## Screening crystals of space group P6_3/mmc by elastic constant C11

Question: which of 10 crystals of space group P6_3/mmc reaches an elastic constant C11 of 115.31 GPa, within 10.00 GPa? I answer it one calculation at a time, with PET-OMat-S in UPET 0.3.1. Earlier calculations give the volume per atom of each candidate:

<table>
<tr><th>candidate</th><th>volume per atom (Å³)</th></tr>
<tr><td>Al</td><td>16.44</td></tr>
<tr><td>Al3Co</td><td>14.15</td></tr>
<tr><td>GaInSe3</td><td>25.88</td></tr>
<tr><td>Ga2CS</td><td>13.50</td></tr>
<tr><td>NiIrGe</td><td>13.65</td></tr>
<tr><td>Nb4GeC3</td><td>12.99</td></tr>
<tr><td>AlMo4C3</td><td>12.02</td></tr>
<tr><td>Zr4AlN3</td><td>14.34</td></tr>
<tr><td>Nb2SnC</td><td>16.08</td></tr>
<tr><td>TiIn3C3</td><td>15.54</td></tr>
</table>

Earlier results for crystals of space group P6_3/mmc show that those with a larger volume per atom mostly have a lower elastic constant C11. I use this to choose candidates.

Starting with GaInSe3: 74.31 GPa. Too low a result was obtained, and the next candidate, Al, was picked for its smaller volume per atom of 16.44 Å³. Its result is 121.82 GPa. This is the crystal I was looking for.